# Screening crystals that contain bismuth by their volume per atom

Here we search 10 crystals that contain bismuth for one with a volume per atom of 29.7 Å³, accepting a deviation of 0.6 Å³. The calculations, made one candidate at a time, use PBEsol in VASP.

The following table lists the known mean atomic mass of each crystal.

<table>
<tr><th>candidate</th><th>structure</th><th>mean atomic mass (u)</th></tr>
<tr><td>SrFePbBiO6</td><td>F-43m</td><td>65.6</td></tr>
<tr><td>Sr2VBiO6</td><td>P4/mmm</td><td>53.1</td></tr>
<tr><td>Ca2MgBi2H4O10</td><td>P-1</td><td>36.1</td></tr>
<tr><td>Al2In2Bi3P</td><td>Pmm2</td><td>117.7</td></tr>
<tr><td>GaInBiP</td><td>Pmm2</td><td>106.1</td></tr>
<tr><td>AuRhBi4</td><td>I422</td><td>189.3</td></tr>
<tr><td>LaPb2Bi</td><td>P4/mmm</td><td>190.6</td></tr>
<tr><td>Ga2BiAs</td><td>P-4m2</td><td>105.8</td></tr>
<tr><td>SnPbBi2O6</td><td>Pmm2</td><td>84.0</td></tr>
<tr><td>InAu3Bi4</td><td>P-3m1</td><td>192.7</td></tr>
</table>

Earlier results for crystals that contain bismuth show that those with a higher mean atomic mass mostly have a larger volume per atom. We use this trend to guide our choice.

1. Our starting candidate is Sr2VBiO6, whose volume per atom is found to be 13.9 Å³.
2. This is too low, so we next choose a crystal with a higher mean atomic mass: LaPb2Bi, whose mean atomic mass is 190.6 u. It gives 29.5 Å³.

This crystal therefore meets the target of 29.7 Å³, and the search is complete. It took two runs.